The task is to find which of 10 crystals that contain germanium has a mean nearest-neighbour distance of 2.095 Å, within 0.030 Å. The mean nearest-neighbour distance is calculated with PBE in GPAW, one candidate at a time. For every candidate the mean atomic mass is already known, and the table below lists it.

| candidate | structure | mean atomic mass (u) |
|---|---|---|
| GeSnC2 | P2_1/m | 54 |
| HfGe2SnO8 | I-4 | 48 |
| Zn3Ge3B2C2 | P-6m2 | 46 |
| GeSb2Te2Se2 | Pmm2 | 104 |
| Ru4GeC3 | R3m | 64 |
| TaGe2 | P6_222 | 109 |
| Ni4Si3Ge | R3 | 49 |
| Si3Ge5 | Cm | 56 |
| Ti3Pt3SiGe2 | P3m1 | 100 |
| ZrTiGe2O6 | Pmm2 | 38 |

The choice is guided by what earlier results show for crystals that contain germanium: a higher mean atomic mass usually comes with a larger mean nearest-neighbour distance.

The search starts with GeSb2Te2Se2. Its mean nearest-neighbour distance is 2.751 Å.

The result lies above the target. We therefore turn to a crystal with a lower mean atomic mass, namely Si3Ge5 (56 u), and obtain 2.419 Å.

Too high. Following the rule of thumb, we choose ZrTiGe2O6, whose mean atomic mass of 38 u is lower, and find 1.955 Å.

Joining the last two results by a straight line, we expect the target at a mean atomic mass of about 43 u. Among those left, Zn3Ge3B2C2 (46 u) is nearest and gives 2.105 Å.

Zn3Ge3B2C2 meets the target with 2.105 Å, after four runs.